Target: a band gap of 2.688 eV, within 0.200 eV, among 12 crystals that contain oxygen. Candidates are calculated one at a time with LDA in GPAW with local orbitals. The calculations use structures relaxed earlier with r2SCAN. Candidates, with mean atomic mass as already known:

```
candidate	structure	mean atomic mass (u)
HfSi2GeO8	P3m1	36.27
SnSiO4	Cc	35.13
GaInO3	P6_3/mmc	46.51
Bi2SeO2	I4/mmm	105.79
FeSbO2F2	C2/c	41.27
GeO2	P6_222	34.88
Ta2O5	Pbam	63.13
MgZnO2	Cm	30.42
ScNbSi2O8	I-4m2	26.84
Sn2SeO3	R-3m	60.73
SiO2	P6_222	20.03
ZrTiPb2O6	P4/mmm	64.95
```

Among crystals that contain oxygen, a higher mean atomic mass mostly goes with a smaller band gap, according to earlier results. The search uses this.

Starting with ZrTiPb2O6, the calculation gives 2.120 eV. The value is too low. Sn2SeO3, with a lower mean atomic mass of 60.73 u, comes next and gives 1.526 eV. Against the rule of thumb, Sn2SeO3 lies further from the target. So mean atomic mass does not decide alone. The search goes on. To bring the result up, a candidate with a lower mean atomic mass is needed. The next calculation is for GaInO3, with a mean atomic mass of 46.51 u, and gives 1.432 eV. The result for GaInO3 moved away from the target, against the rule of thumb. Mean atomic mass is not all that counts. The search continues. Since the value is too low, the search moves to a lower mean atomic mass: ScNbSi2O8 (26.84 u), giving 2.677 eV. This crystal satisfies the search for 2.688 eV. Total: four runs.